### Finding the pressure that gives Sr2HfSnO6 (C2/m) a chosen lattice parameter b

At which pressure does the lattice parameter b of Sr2HfSnO6 (C2/m) reach 5.7800 Å, to within 0.0030 Å? Calculations with MACE-MPA-0 in MACE answer the question. The available runs cover 0, 1.5, 3 and 4.5 GPa and nothing in between.

A first run at 0 GPa returns 5.7993 Å.

It is known that pressure usually shortens the lattice parameters. With the current value too high, the search moves to 3 GPa and obtains 5.7580 Å.

A straight line through the last two runs reaches the target at about 1.4 GPa. The nearest available setting is 1.5 GPa, which gives 5.7782 Å.

This lies close enough to the target to end the search.